Finding the pressure that gives NiCu (Cmmm) a chosen change in volume per atom

This protocol describes a search for the pressure at which the change in volume per atom of NiCu (Cmmm) equals −4.423 % within 0.200 %. All runs use PET-OMat-S in UPET. No settings other than 3, 6, 9 and 12 GPa can be used for a run.

The first run, at 3 GPa, gives −1.644 %. Because the opening run was made at an extreme setting and already gave a value that is too high, the search can only move in one direction. We continue with 9 GPa, which yields −4.507 %. That is close enough to the target, and no further run is needed.